This search aims to find which of 9 crystals that contain magnesium reaches a formation energy of -0.65 eV/atom, to within 0.04 eV/atom. The calculations use HSE06 in VASP 6.6.1, one crystal after another.

The table below lists the mean atomic mass of each candidate, which is already known.

```
candidate     structure  mean atomic mass (u)
MgPb2S3            Immm                    89
MgS         zinc blende                    28
Mg3Hg2Se5         I-4m2                    87
Mg4Te3S              Cm                    64
MgZnGaAgS4          I-4                    49
Mg2ZnCdO4          P3m1                    36
MgAg2SnTe4         Aem2                   109
Mg2AlAgS4         I-42m                    39
MgGeSbAs            P-4                    73
```

Past results for crystals that contain magnesium suggest that a higher mean atomic mass mostly comes with a higher formation energy. The search leans on that tendency when picking candidates. The calculation begins with MgS and returns -1.55 eV/atom. The value lies below the target. A higher mean atomic mass is needed, and MgGeSbAs, with 73 u, gives -0.23 eV/atom. On a linear estimate from the last two results, the target lies at a mean atomic mass near 59 u. Mg4Te3S, with 64 u, is the closest of the remaining crystals and gives -1.12 eV/atom. After three runs, the search ends without a match. Judging by the results gathered so far and the rule that steered the search, the crystal we are looking for should have its mean atomic mass somewhere between 64 u and 73 u, yet none of the candidates still untried falls in that window. The nearest result came from MgGeSbAs, at -0.23 eV/atom.